**Picking a crystal from crystals of three elements by its Debye temperature**

Which of these 12 crystals of three elements has a Debye temperature of 533.5 K, within 20.0 K? I calculated the Debye temperature with MACE-MPA-0 in MACE, one candidate at a time.

For each candidate, the mean nearest-neighbour distance from earlier calculations is as follows.

| candidate | structure | mean nearest-neighbour distance (Å) |
|---|---|---|
| HfGeO4 | P2_1/c | 1.94 |
| PdPt3Si8 | C2/m | 2.40 |
| NaLiS2 | P3m1 | 2.46 |
| Si5Ge3C2 | Cm | 2.11 |
| In2CS | P3m1 | 2.28 |
| TaMoN2 | Pmm2 | 2.20 |
| Ba3PN | Pm-3m | 2.92 |
| Sc5BN6 | R32 | 1.87 |
| MgAl10In | C2/m | 2.86 |
| Li2SnPb | P4/mmm | 3.05 |
| Cu2BiCl | R3m | 2.40 |
| ZrTa5N6 | C2/m | 2.15 |

The choice follows a trend seen earlier among crystals of three elements, where a larger mean nearest-neighbour distance mostly goes with a lower Debye temperature.

For Li2SnPb, the first one I calculated, the Debye temperature is 176.0 K. That is too low, so next is a crystal with a smaller mean nearest-neighbour distance: Si5Ge3C2, with 2.11 Å. It gives 398.8 K. To bring the value up I chose Sc5BN6, with a smaller mean nearest-neighbour distance (1.87 Å). It gives 554.9 K. Linear estimate: mean nearest-neighbour distance of about 1.90 Å. Nearest candidate left: HfGeO4 (1.94 Å), result 525.3 K. That matches the target of 533.5 K within the tolerance, so this crystal is the one, found after four runs.